Which of the films with (11-20) faces has the wanted ionisation energy

This search covers 13 films with (11-20) faces. The target ionisation energy is 6.5 eV, with a tolerance of 0.2 eV. One candidate at a time is calculated with r2SCAN+rVV10, using the unnamed plane-wave code.

For each candidate, earlier calculations provide the band gap. The table collects these values.

| candidate | crystal structure | film | band gap (eV) |
|---|---|---|---|
| SrTa2O6(11-20) | P-31m | 10.6 Å | 4.7 |
| BaNiF6(11-20) | R-3m | 7.3 Å | 2.2 |
| NaCoO2(11-20) | R-3m | 8.7 Å | 0.5 |
| BaMg2As2(11-20) | P-3m1 | 8.9 Å | 1.7 |
| MgZn2Te3(11-20) | P3m1 | 6.7 Å | 2.1 |
| SnPb2Se3(11-20) | P-3m1 | 8.5 Å | 1.0 |
| CdPbSeS(11-20) | R3m | 10.4 Å | 1.9 |
| ZnS(11-20) | wurtzite | 7.7 Å | 3.2 |
| WSiC2(11-20) | P3m1 | 4.6 Å | 0.3 |
| LiTaO3(11-20) | R3c | 5.2 Å | 4.4 |
| Al4SbAsP2(11-20) | R3m | 4.0 Å | 2.3 |
| LaY4N5(11-20) | R-3m | 7.0 Å | 1.1 |
| Al5As3P2(11-20) | R3m | 8.0 Å | 1.6 |

Within films with (11-20) faces, crystals with a larger band gap mostly show a higher ionisation energy. This comes from earlier results. It guides which candidate we try.

1. First, Al4SbAsP2(11-20) is calculated. Its ionisation energy is 5.9 eV.
2. The value is too low. We therefore choose a crystal with a larger band gap. That crystal is ZnS(11-20), with 3.2 eV. It gives 6.5 eV.

The value meets the target of 6.5 eV. The search ends with this crystal.